The question here is which of 12 elemental crystals has a Young's modulus of 32.5 GPa, within 5.0 GPa, where the Young's modulus is calculated with PET-OMat-S in UPET one candidate at a time.

From previous calculations we already know the mean nearest-neighbour distance of each candidate. These values are listed here.

| candidate | mean nearest-neighbour distance (Å) |
|---|---|
| Pd (hcp) | 2.78 |
| Ca (fcc) | 3.90 |
| Pa (I4/mmm) | 3.15 |
| Ge (I4_1/amd) | 2.66 |
| Sc (fcc) | 3.27 |
| Sn (I4/mmm) | 3.33 |
| Mg (fcc) | 3.19 |
| Pt (fcc) | 2.81 |
| Rb (fcc) | 5.06 |
| Ac (fcc) | 4.01 |
| Bi (fcc) | 3.53 |
| Hf (hcp) | 3.13 |

Among elemental crystals, a larger mean nearest-neighbour distance has mostly gone together with a lower Young's modulus in earlier results. We use this to choose the next candidate.

Starting with Pd, the Young's modulus is 97.3 GPa. The target lies below this value. The next crystal should have a larger mean nearest-neighbour distance, and Bi, at 3.53 Å, is chosen. Its result is 29.9 GPa. This crystal therefore fulfils the search, which ends after two runs.